The question is at which share of I replaced by Br the mean nearest-neighbour distance of Cd2I3Cl (single layer) reaches 2.88 Å, within 0.01 Å. I answer it with r2SCAN calculations in VASP. The protocol allows runs at 0, 33.3, 50, 83.3 and 100 % and at no other settings.

At 83.3 %, the first calculation yields 2.76 Å. The value is too low, but I do not yet know the direction. At 100 %, I obtain 2.74 Å. I reverse the direction and run at 50 %. It yields 2.80 Å. I continue further in the same direction, to 33.3 %. The result is 2.81 Å. The direction was right, but the step too short. At 0 %, further on, the result is 2.88 Å. With this the target is met, and I close the search after five runs.